# Finding a crystal of the desired bulk modulus among crystals with the Heusler structure that contain gallium

We looked for a crystal with a bulk modulus of 32.7 GPa, within 6.0 GPa, among 8 crystals with the Heusler structure that contain gallium. Each candidate was calculated in turn with MACE-MPA-0 in MACE 0.3.16. Previous calculations supplied the formation energy of all candidates, which are set out in the following table.

```
candidate  formation energy (eV/atom)
Li2LaGa                       -0.2703
MnGaCo2                       -0.2573
NaGa2Cd                       -0.0343
LiGa2Ag                       -0.1807
TbZn2Ga                       -0.2951
LiMg2Ga                       -0.1755
GaFeCo2                       -0.2343
Lu2MgGa                       -0.3022
```

Earlier results for crystals with the Heusler structure that contain gallium had shown that those with a higher formation energy mostly had a lower bulk modulus, and this guided the choice.

Starting with LiGa2Ag, the calculation gave 53.3 GPa.

This was too high, so a crystal with a higher formation energy was taken next: LiMg2Ga, whose formation energy was -0.1755 eV/atom. It gave 32.4 GPa.

This crystal was therefore the one sought, and the search ended after two runs.